For WSi2 (I4/mmm), we search for the biaxial strain in the (110) plane that gives a density of 10.45 g/cm³ within 0.05 g/cm³, using PBEsol in VASP 6.6.1. For this question, the data set offers runs at -3, -1.5, 0, +1.5 and +3 % and nowhere else.

At -1.5 %, the first calculation yields 10.18 g/cm³. So far the result is too low. Because stretching a crystal usually lowers its density, the next run uses -3 % and obtains 10.44 g/cm³. This value falls within the tolerance of the target, so the search ends here after two runs.